We have 12 films that contain germanium. We want one with a work function of 4.06 eV, give or take 0.02 eV. Each candidate is calculated separately with PBEsol in GPAW 26.7.0.

For each candidate, the mean nearest-neighbour distance has been calculated before. These values are collected below.

\begin{tabular}{lrrr}
\hline
candidate & crystal structure & film & mean nearest-neighbour distance (Å) \\
\hline
BeCoNiGe(110) & F-43m & 7.7 Å & 2.297 \\
NiIrGe2(010) & P2\_1/m & 5.4 Å & 2.377 \\
CoPdSiGe(001) & P2\_1 & 9.4 Å & 2.348 \\
MnCoGe(11-20) & P6\_3/mmc & 8.0 Å & 2.390 \\
Si6GeC(010) & Cm & 9.1 Å & 2.119 \\
Ge2SnPb(100) & Pmn2\_1 & 6.6 Å & 2.710 \\
NiPdSiGe(010) & P2\_1/m & 6.9 Å & 2.302 \\
TaSiGe(0001) & – & 9 Å, Si at the surface & 2.580 \\
CoPdGe2(001) & P2\_1 & 14.6 Å & 2.401 \\
TaGe2(001) & Fddd & 4.4 Å & 2.619 \\
VGe2Sb(11-20) & R3m & 5.5 Å & 2.515 \\
GePb(11-20) & P3m1 & 3.9 Å & 2.769 \\
\hline
\end{tabular}

Earlier results for films that contain germanium show a trend. Those with a larger mean nearest-neighbour distance mostly have a smaller work function. We use this to guide our choice.

Our first choice is TaSiGe(0001). For it we obtain 4.42 eV. The value lies above the target. The next candidate should have a larger mean nearest-neighbour distance. Ge2SnPb(100) has 2.710 Å, and it gives 4.69 eV. This step did not help. The result for Ge2SnPb(100) went the wrong way. The mean nearest-neighbour distance is only a rough guide. So we keep searching. Since the value was above the target, GePb(11-20) was tried next, with a larger mean nearest-neighbour distance of 2.769 Å. The result was 4.05 eV. That is a match. The crystal meets the target of 4.06 eV, and the search ends after three runs.